### Target uniaxial stress of Pb7Bi4Se13 (C2/m) and the corresponding strain along [100] under uniaxial stress

The question is at which strain along [100] under uniaxial stress the uniaxial stress of Pb7Bi4Se13 (C2/m) comes to 0.468 GPa, within 0.050 GPa. It was answered by calculations with LDA using CP2K. Runs are restricted to the settings -1, -0.5, +0.5 and +1 %.

At −0.5 %, the first calculation yielded −0.230 GPa. The result up to this point was too low. This, together with the fact that more stretching needs more tensile stress, led to +1 % being calculated next, and 0.457 GPa was obtained. With this, the target was reached to within the tolerance after two runs in total.